The question is at which strain along [1-100] under uniaxial stress the uniaxial stress of MoS2 (P6_3/mmc) reaches 3.52 GPa, within 0.40 GPa. Calculations with LDA in CP2K are used to answer it. It should be recorded that runs were possible at -1.6, -0.8, +0.8 and +1.6 % and at no other settings.

The initial run at −0.8 % returned −1.90 GPa. Since the value so far is too low and more stretching needs more tensile stress, the search continued with +0.8 %. This run gave 1.84 GPa. A straight line through the last two runs reaches the target at about +1.52 %. The nearest available setting, +1.6 %, gave 3.60 GPa. This result falls within the accepted tolerance around the target of 3.52 GPa. No further setting was tested.

The runs described above are listed below in the order in which they were carried out.

| strain (%) | uniaxial stress (GPa) |
|---|---|
| −0.8 | −1.90 |
| 0.8 | 1.84 |
| 1.6 | 3.60 |